### Tuning the volume per atom of Al2Cu4Pt (R3m) through the strain along [0001] under uniaxial stress

The target for Al2Cu4Pt (R3m) is a volume per atom of 13.12 Å³, within 0.01 Å³. The setting to find is the strain along [0001] under uniaxial stress, and PET-OMAD-S calculations in UPET are used for it. The choice is limited to -1.6, -0.8, 0, +0.8 and +1.6 %. Settings in between can't be run.

We start at +0.8 % and get 13.17 Å³. So far the result is too high. We know that stretching a crystal usually gives it more volume. That points to −0.8 %, which gives 13.08 Å³. The last two runs, joined by a straight line, point to about −0.09 %. So the next run is at 0 %, the nearest setting available, and it gives 13.13 Å³. Good enough. The search is finished.